I looked for the biaxial strain in the (110) plane that brings the volume per atom of W3MoO12 (P4/mmm) to 13.36 Å³, within 0.04 Å³, using PBEsol in VASP and trying one setting after another. Runs are possible only at -2.4, -1.2, 0, +1.2 and +2.4 %, so that is the set of settings to choose from.

My starting point was 0 %, and the result there was 13.76 Å³. Since the value was too high and stretching a crystal usually gives it more volume, the sensible next step was -1.2 %. It gave 13.56 Å³. On a straight line through the previous two points the target falls at about -2.4 %. Taking the nearest setting, -2.4 %, gave 13.36 Å³. Since this lies within the tolerance, the search was complete after three runs.